The aim is to find the pressure at which the Debye temperature of Al (fcc) reaches 532.21 K, within 6.00 K. Calculations with PBEsol in Quantum ESPRESSO answer this. Only the settings 0, 3, 6 and 12 GPa were available for the runs.

Run one is at 0 GPa, with a result of 462.61 K.

Since the first setting lies at one end of the range, a result that is too low leaves only one side open. The search moves to 6 GPa. This run gives 532.19 K. The tolerance is met, and the search stops after two runs.